Question: which of 15 bismuth-doped crystals has a maximum gap near the Fermi level of 2.19 eV, within 0.08 eV? We calculate the maximum gap near the Fermi level one candidate at a time, using PBEsol in VASP.

Earlier calculations give the distance to the site's neighbours of each candidate. The table below lists them.

| candidate | crystal structure | defect | mean distance to neighbours (Å) |
|---|---|---|---|
| Ba2ZrTiO6 | Fm-3m | Bi-doped, cell of 40 atoms | 2.1850 |
| CaY2Te2Se2 | P2/m | Bi-doped, cell of 28 atoms | 3.0726 |
| CdPbSeS | R3m | Bi-doped, cell of 28 atoms | 2.9085 |
| Li5TiP3 | C2/c | Bi-doped, cell of 36 atoms | 2.6817 |
| MgAlInO4 | R3m | Bi-doped, cell of 28 atoms | 2.2283 |
| SiGeSnN4 | Pm | Bi-doped, cell of 28 atoms | 2.1707 |
| GeSn3O8 | Pmmm | Bi-doped, cell of 24 atoms | 2.1697 |
| ZrHf3O8 | I-42m | Bi-doped, cell of 24 atoms | 2.1959 |
| Cd3HgSeS3 | R3m | Bi-doped, cell of 32 atoms | 2.7392 |
| Si3Sn2C5 | R3m | Bi-doped, cell of 30 atoms | 2.3061 |
| Mg2ZnO3 | P-3m1 | Bi-doped, cell of 24 atoms | 2.3432 |
| ZrHfGe2O8 | I-4 | Bi-doped, cell of 24 atoms | 2.1003 |
| LiTaGeO5 | C2/c | Bi-doped, cell of 32 atoms | 2.1019 |
| ZrTi2Pb3O9 | P4mm | Bi-doped, cell of 30 atoms | 2.3288 |
| La3FeO6 | R3 | Bi-doped, cell of 40 atoms | 2.3530 |

In earlier results for bismuth-doped crystals, candidates whose distance to the site's neighbours is larger mostly have a maximum gap near the Fermi level that is smaller. We rely on this when choosing.

1. First up is Bi-doped CaY2Te2Se2, with a maximum gap near the Fermi level of 0.24 eV.
2. Since the value is too low, we look for a smaller distance to the site's neighbours. Bi-doped La3FeO6 has 2.3530 Å. It gives 0.51 eV.
3. The result is below the target. The next candidate should have a smaller distance to the site's neighbours. We take Bi-doped ZrHfGe2O8, whose distance to the site's neighbours is 2.1003 Å, and get 2.24 eV.

With 2.24 eV, Bi-doped ZrHfGe2O8 is close enough to 2.19 eV. We stop here after three runs.